## Which share of Cu replaced by Ag gives Cu2O (Pn-3m) the wanted density

The goal is the share of Cu replaced by Ag that brings the density of Cu2O (Pn-3m) to 6.884 g/cm³, with a tolerance of 0.050 g/cm³. The runs use PBE in the unnamed plane-wave code. The search is limited to the settings 0, 25, 50, 75 and 100 %.

The first run, at 25 %, gives 6.204 g/cm³.

The value lies below the target. A single run gives no direction, so we try 75 % next and obtain 6.740 g/cm³.

From a linear estimate on the last two points, the target lies at about 88 %. The run at the nearest setting, 100 %, gives 6.906 g/cm³.

The target of 6.884 g/cm³ is met within the tolerance, so no further run is needed.